# Finding the right thickness of a film with (001) faces for the ionisation energy of TiO2 (rutile)

At what thickness of a film with (001) faces does the ionisation energy of TiO2 (rutile) reach 7.11 eV, within 0.04 eV? Calculations with LDA in the unnamed code answer the question. Runs were possible at a fixed set of values, namely 5.8, 8.8, 11.7 and 14.6 Å.

The first run, at 14.6 Å, gives 6.31 eV.

The first run sat at one end of the range of settings, and its result came out too low. That leaves settings on one side only. The next run, at 8.8 Å, gives 6.64 eV.

The value moved toward the target but did not reach it. The next run, at 5.8 Å, goes further. It gives 7.10 eV.

The value falls within the tolerance. With three runs, the search is complete.